The biaxial strain in the (001) plane is sought at which the in-plane stress of Ba2TiSnO6 (Fm-3m) comes to 3.14 GPa, to within 0.40 GPa. Runs use rigid-ion Morse with LAMMPS 22 Jul 2025. The entries for this crystal cover -2, -1, +1 and +2 % and no other settings.

The search begins at +2 % with a result of 4.38 GPa. The value so far is too high. Since more stretching needs more tensile stress, the next run uses -1 %, which gives -2.55 GPa. Drawing a straight line through the last two runs puts the target near +1.5 %. The closest available setting is +1 %, which gives 2.30 GPa. The target of 3.14 GPa lies between the results for +1 % and +2 %, which are neighbouring settings, but neither result is within the tolerance. The closest is +1 %, with 2.30 GPa. A straight line between the two results reaches the target at about +1.4 %.